# Which pressure brings the density of TaNbV2Si4 (Pmmm) to a set value?

Which pressure gives TaNbV2Si4 (Pmmm) a density of 7.653 g/cm³, to within 0.060 g/cm³? Runs with PET-OMAD-S in UPET settle the question. For this task, you pick your runs from 0, 4, 8 and 16 GPa and from nothing else.

The first run, at 0 GPa, gives 7.179 g/cm³. So far the result is too low. We know that pressure raises the density. This tells us which side to search, and the next run uses 4 GPa, which gives 7.351 g/cm³.

Drawing a straight line through the last two results puts the target near 11.0 GPa. The run at 8 GPa, the nearest setting, gives 7.502 g/cm³. The result approaches the target without reaching it, so 16 GPa comes next and gives 7.786 g/cm³. None of the available settings works. The results for 8 GPa and 16 GPa enclose the target of 7.653 g/cm³, and both lie outside the tolerance. Of the two, 16 GPa comes closest with 7.786 g/cm³. A linear estimate places the target at about 12.3 GPa.